**A wanted band gap among crystals that contain zinc**

The search covers 11 crystals that contain zinc and looks for a band gap of 2.12 eV ± 0.09 eV. Each candidate gets its own PBEsol calculation in the unnamed plane-wave code. Already known for each candidate is the mean atomic mass, listed here:

```
candidate           mean atomic mass (u)
ZnS (wurtzite)                     48.72
ZnH4SN2 (P2_1)                     16.19
ZnCoSn2S4 (P4/mmm)                 61.25
MnZnTe2 (P-4m2)                    93.88
Mg2Zn3CdO6 (R3)                    37.76
TiZnPt2 (Heusler)                 125.85
Mg2Zn2TeSe3 (R3m)                  67.99
ZrZn2Ge (P4/mmm)                   73.65
ZnCu (NiAs type)                   64.46
ZnHg2Te3 (C2)                     141.56
Zn2Hg2TeSe3 (Pm)                  112.06
```

Among crystals that contain zinc, earlier results show that a higher mean atomic mass mostly goes with a smaller band gap. This guides the choice.

The first candidate is ZnH4SN2, with a band gap of 3.06 eV. The value is too high. Next comes ZnS, with a higher mean atomic mass of 48.72 u, and it gives 2.16 eV. The value falls within the tolerance, which makes this the crystal the search looks for.